### On the strain along [11-20] under uniaxial stress required for a prescribed transverse strain of SiC (P6_3mc)

The aim is to identify the strain along [11-20] under uniaxial stress for which SiC (P6_3mc) exhibits a transverse strain of 0.36 % within 0.04 %. The calculations employ MACE-MPA-0 as implemented in MACE. The available runs are restricted to settings of -2, -1, +1 and +2 %.

A first calculation is made at +2 %, giving -0.37 %. The current value is too low. As a crystal that is stretched in one direction usually shrinks across it, the appropriate next setting is +1 %, for which the calculation returned -0.18 %. A straight line through the last two runs reaches the target at approximately -1.8 %. The nearest available setting, -2 %, gives 0.36 %. The result agrees with the target of 0.36 % within the tolerance, which concludes the search.

The following table summarises all runs in the order in which they were performed.

```
strain (%)  transverse strain (%)
2                           -0.37
1                           -0.18
-2                           0.36
```